Which of 10 crystals of space group P-3m1 has a maximum zone-centre phonon frequency without LO shift of 559.53 cm⁻¹, within 10.00 cm⁻¹? The maximum zone-centre phonon frequency without LO shift is calculated for one candidate at a time with PET-OMat-S+D3(BJ) in UPET 0.3.1.

Earlier calculations give the bulk modulus of each candidate:

```
candidate     bulk modulus (GPa)
YIn5N6                    155.73
In2SeS                     31.70
K3LiCr2O8                  36.65
ZrSn3Se8                   35.90
HfSeS                      41.20
Pt2SnS6                    49.60
Y2InN3                    163.99
TiSn2S6                    37.31
Ga2TeSe                    27.98
Mg2In2Te2Se3               36.13
```

Among crystals of space group P-3m1, a higher bulk modulus has mostly gone with a higher maximum zone-centre phonon frequency without LO shift in earlier results, and the search uses this.

The search starts with Pt2SnS6, which yields 354.06 cm⁻¹. This is too low, so the next candidate has a higher bulk modulus: YIn5N6, at 155.73 GPa. It gives 563.90 cm⁻¹. This is the crystal the search was looking for. It took two runs.